### Control of the minimum direct gap of KLiH2S2 (P-4m2) by the pressure

For KLiH2S2 (P-4m2), we search for the pressure that gives a minimum direct gap of 3.43 eV, within 0.08 eV, using r2SCAN as implemented in GPAW 26.7.0. We use crystal structures that were previously relaxed with PBEsol. We compute this quantity only at 0, 4, 8, 12 and 16 GPa.

The first run, at 0 GPa, gives 3.69 eV. The search starts at one end of the range, where the value turns out too high. The remaining settings all lie on one side, and the run with 8 GPa returns 2.92 eV.

The straight line through the two most recent points crosses the target at roughly 2.7 GPa. Running at 4 GPa, as close as the settings allow, gives 3.48 eV. With this value inside the tolerance around the target of 3.43 eV, the search concludes.